This section describes a search over 10 films that contain tantalum. The target is a density of states near the Fermi level of 0.60 states/eV per atom, with a tolerance of 0.02 states/eV per atom, and each density of states near the Fermi level is computed with PBEsol in VASP, one candidate at a time.

We start from results that are already available. Earlier calculations give the following values of mean nearest-neighbour distance for the candidates.

\begin{tabular}{lrrr}
\hline
candidate & crystal structure & film & mean nearest-neighbour distance (Å) \\
\hline
MgTa6Ga2C3(10-10) & – & 8 Å, Mg at the surface & 2.30 \\
TiTaSi3Ge(100) & C2 & 6.3 Å & 2.56 \\
TiTaAl2(110) & Pmmm & 6.9 Å & 2.74 \\
Sc3Ta3AlGa3In2(110) & – & 7 Å, In at the surface & 2.73 \\
HfTaSi2(11-20) & R-3m & 3.7 Å & 2.47 \\
TiTaNbC3(110) & I4mm & 6.6 Å & 2.12 \\
TaW3(110) & Fm-3m & 6.7 Å & 2.70 \\
TaNb3N4(10-10) & – & 10 Å, Ta at the surface & 2.15 \\
TaW(100) & – & 11 Å, W at the surface & 2.69 \\
TiTa2Ru3(101) & P4/mmm & 5.8 Å & 2.51 \\
\hline
\end{tabular}

For films that contain tantalum, earlier calculations show that the density of states near the Fermi level is mostly higher where the mean nearest-neighbour distance is larger. We made use of this trend when choosing candidates.

The search begins with TaNb3N4(10-10). Its density of states near the Fermi level is 0.46 states/eV per atom.

The result is below the target. We therefore pick MgTa6Ga2C3(10-10), whose mean nearest-neighbour distance is larger at 2.30 Å, and obtain 0.59 states/eV per atom.

This is the crystal we were looking for, so the search ends here.